Of 10 crystals that contain potassium, we looked for one with a band gap of 1.55 eV to within 0.20 eV, calculating the band gap with r2SCAN in GPAW 26.7.0 for one candidate at a time. The table gives the mean atomic mass of each candidate, known in advance.

| candidate | structure | mean atomic mass (u) |
|---|---|---|
| K2AuBi | F-43m | 121.04 |
| K2SnI6 | P2_1/c | 106.48 |
| KTaS3 | R3m | 63.25 |
| KClO3 | R3m | 24.51 |
| KMgF3 | cubic perovskite | 24.08 |
| K3Cu3As2 | R-3m | 57.22 |
| KSrCO3F | P-6m2 | 29.39 |
| K2BaS2 | P-3m1 | 55.93 |
| KS | NiAs type | 35.58 |
| KLiMnCl6 | P312 | 34.85 |

In earlier results for crystals that contain potassium, the band gap was mostly smaller when the mean atomic mass was higher. The candidates were chosen with this in mind.

The search began with K2BaS2, at 3.16 eV. Since the result was too high, we chose KTaS3, with a higher mean atomic mass of 63.25 u. It gave 0.78 eV. A linear estimate from the last two results gave a mean atomic mass of about 60.88 u. The closest remaining candidate was K3Cu3As2 (57.22 u), which gave 1.46 eV. This crystal was the one sought, which ended the search.